I search 14 films that contain titanium for a surface energy of 1.35 J/m², within 0.04 J/m², calculating each candidate in turn with CHGNet 0.3.0 in the chgnet package.

The mean nearest-neighbour distance of each candidate is known from earlier calculations and is listed below.

```
candidate	crystal structure	film	mean nearest-neighbour distance (Å)
TiB(001)	Pnma	9.1 Å	2.025
Sr2TiSnO6(100)	I4/m	5.6 Å	2.031
TiGe2O6(001)	C2	17.6 Å	1.766
ZrTiN2(11-20)	R-3m	6.2 Å	2.051
TiO(100)	C2/m	5.3 Å	1.880
Ti2BC(100)	P2_1/m	8.7 Å	2.022
HfTiO4(010)	Pc	10.0 Å	1.899
TiAl4(001)	Immm	14.0 Å	2.759
TiNi(010)	P2_1/m	6.0 Å	2.480
TiVO4(100)	I-4m2	5.7 Å	1.863
TiPt8(001)	I4/mmm	7.9 Å	2.707
TiSi2(010)	Fddd	10.2 Å	2.531
ZrTiO4(010)	P2_1/m	5.8 Å	1.875
TiNbO4(100)	I-4m2	7.9 Å	1.927
```

The choice follows what earlier results show for films that contain titanium, namely that the surface energy tends to rise with the mean nearest-neighbour distance.

First I calculate TiGe2O6(001) and get 0.26 J/m². That is too low, so I take a crystal with a larger mean nearest-neighbour distance next: TiNi(010), whose mean nearest-neighbour distance is 2.480 Å. It gives 1.33 J/m². That matches the target of 1.35 J/m² within the tolerance, and I stop after two runs.